**A target effective hole mass among crystals of space group R3m that contain nitrogen**

This section describes a search over 12 crystals of space group R3m that contain nitrogen. The target is an effective hole mass of 0.573 mₑ, with a tolerance of 0.010 mₑ, and each effective hole mass is computed with r2SCAN in the unnamed plane-wave code, one candidate at a time. We start from results that are already available. Earlier calculations give the following values of band gap for the candidates.

| candidate | band gap (eV) |
|---|---|
| Al5AsP3N | 0.41 |
| InAlN2 | 1.24 |
| Sc3GaInN5 | 1.50 |
| Al3GaInN5 | 1.50 |
| AlGa4N5 | 2.51 |
| InBN2 | 1.17 |
| B4P3N | 1.11 |
| YSc3AlN5 | 0.48 |
| YSc2Al2N5 | 0.71 |
| LiCSN | 4.77 |
| Al2GaInBN5 | 1.47 |
| Sc2AlIn2N5 | 2.18 |

For crystals of space group R3m that contain nitrogen, earlier calculations show that the effective hole mass is mostly larger where the band gap is larger. We made use of this trend when choosing candidates.

1. The first candidate is Al5AsP3N, and its effective hole mass comes out as 0.365 mₑ.
2. To bring the value up, we take InAlN2, which has a larger band gap (1.24 eV). This gives 0.415 mₑ.
3. The result is below the target. We therefore pick Sc2AlIn2N5, whose band gap is larger at 2.18 eV, and obtain 0.575 mₑ.

This crystal is the one the search was after. Finding it took three runs in total.